Among 8 crystals of space group Pm-3m that contain gallium, we look for one with a lattice parameter a of 5.83 Å ± 0.07 Å. Candidates are calculated one by one with r2SCAN in GPAW.

The mean atomic mass of each candidate is already known:

```
candidate  mean atomic mass (u)
LiGa2Pd                    63.2
CaGa6                      65.5
Ga3AlN4                    36.5
GaAl3N4                    25.8
Ga4C                       58.2
LaGa6                      79.6
YGa6                       72.5
Y3GaC                      69.7
```

In earlier results for crystals of space group Pm-3m that contain gallium, mean atomic masses and lattice parameters a mostly rise together. A higher mean atomic mass thus suggests a larger lattice parameter a.

The search starts with Ga3AlN4, which gives 4.19 Å.

The result is below the target. A higher mean atomic mass is needed, so YGa6 (72.5 u) comes next and gives 5.86 Å.

This is the crystal sought, and the search stops here after two runs.